Among 13 crystals that contain aluminium, a crystal with a Debye temperature of 440.60 K, within 10.00 K, was sought by calculating the Debye temperature of one candidate after another with MACE-MPA-0 in MACE.

The table below lists the candidates together with their mean nearest-neighbour distance, taken from earlier calculations.

\begin{tabular}{lrr}
\hline
candidate & structure & mean nearest-neighbour distance (Å) \\
\hline
Sc2AlGa3N6 & P31m & 1.96 \\
Ti12AlIn3N4 & Im-3m & 2.27 \\
Al2In3As3P2 & R3m & 2.51 \\
LiAlS2 & P3m1 & 2.25 \\
AlIn3SbAsP2 & Cm & 2.53 \\
Al2SbAs & P-4m2 & 2.54 \\
AlInB2N4 & P-4m2 & 1.74 \\
Al3In3As2N4 & P3m1 & 2.13 \\
AlIn2N3 & I-4m2 & 2.05 \\
Al2GaBiO6 & R3 & 1.96 \\
MgAlInO4 & R3m & 1.96 \\
TiAlCoAg & P4mm & 2.57 \\
Al2In2CdHgO8 & Pm & 2.02 \\
\hline
\end{tabular}

In earlier results for crystals that contain aluminium, the Debye temperature mostly falls as the mean nearest-neighbour distance rises, and this relation guided which candidate came next. The initial candidate, AlIn3SbAsP2, has a calculated Debye temperature of 255.70 K. The result lies below the target, and the search moves to a smaller mean nearest-neighbour distance. For Al3In3As2N4 (2.13 Å) the calculation yields 355.30 K. According to a linear estimate, the target corresponds to a mean nearest-neighbour distance of about 1.79 Å. The candidate closest to this among those left is AlInB2N4 (1.74 Å), with a result of 746.15 K. A linear estimate from the two latest results places the target near a mean nearest-neighbour distance of 2.04 Å. The nearest remaining crystal is AlIn2N3 (2.05 Å), which yields 443.46 K. This crystal is therefore the one that was sought, and the search ended there.